### Which pressure brings ScAl2InN4 (P3m1) to the set density

Goal: find the pressure at which the density of ScAl2InN4 (P3m1) reaches 4.575 g/cm³, within 0.010 g/cm³. Calculations with r2SCAN in the unnamed code answer this. Possible settings: 0, 3, 6 and 9 GPa only.

At 0 GPa the result is 4.424 g/cm³. Pressure raises the density. With the current value too low, that points to 3 GPa, which gives 4.501 g/cm³. A linear estimate from the last two runs points to about 5.9 GPa. The closest available setting, 6 GPa, gives 4.574 g/cm³. Target reached within the tolerance after three runs, so no further runs are needed.